At which strain along [001] under uniaxial stress does the uniaxial stress of W2Mo2SeS7 (Cm) reach -2.4 GPa, within 0.2 GPa? We answer this with calculations using PBE+D3(BJ) in GPAW. The calculations can be done only at -1, -0.5, +0.5 and +1 %.

A first run at +0.5 % gives 1.1 GPa. Our value is too high. It is known that more stretching needs more tensile stress. This points to -0.5 % as the next setting. With -0.5 %, the value is -1.1 GPa. By a straight line through the last two points, the target lies at about -1.09 %. We run at -1 %, the nearest setting. This gives -2.3 GPa. The result agrees with -2.4 GPa within the tolerance. The search ends after three runs.